Among 9 crystals of space group I4mm, we search for one with a density of states near the Fermi level of 0.11 states/eV per atom, within 0.01 states/eV per atom. Candidates are calculated one at a time with r2SCAN in GPAW 26.7.0. Each candidate's volume per atom, as obtained in earlier calculations, is given in the table.

| candidate | volume per atom (Å³) |
|---|---|
| SrNi2BiP | 20.31 |
| CuAgSn | 17.79 |
| SrPt2BiP | 22.29 |
| SrPd2BiP | 21.98 |
| CeCuPbO4 | 14.61 |
| SrPtSi3 | 18.61 |
| SrAg2BiP | 24.34 |
| LaFeGe3 | 18.77 |
| HfTaWC3 | 11.26 |

The choice is guided by earlier results for crystals of space group I4mm: where the volume per atom is larger, the density of states near the Fermi level is mostly higher as well.

SrAg2BiP comes first and gives 0.47 states/eV per atom.

The value is above the target. A candidate with a smaller volume per atom, CuAgSn at 17.79 Å³, gives 0.29 states/eV per atom.

Too high, so we move to a smaller volume per atom: CeCuPbO4, with 14.61 Å³, gives 0.11 states/eV per atom.

The result is within tolerance, and the search ends with this crystal after three runs.